The biaxial strain in the (0001) plane giving Al5InN6 (P3m1) a band gap of 2.32 eV (within 0.02 eV) is sought. Each run uses HSE06@PBE in GPAW. Geometry from a prior relaxation with r2SCAN. Runs are available only at -3, -2, -1 and 0 %.

At 0 %: 2.62 eV.

Result of the first run is above the target. That run already sat at the limit of the range, so the search can only move one way. -1 % gives 2.53 eV.

From a linear fit to the last two runs, target near -3.3 %. Closest setting -3 % gives 2.31 eV.

The result is close enough to 2.32 eV. Search ends.

Table of runs, in the sequence in which they were carried out:

| strain (%) | band gap (eV) |
|---|---|
| 0 | 2.62 |
| -1 | 2.53 |
| -3 | 2.31 |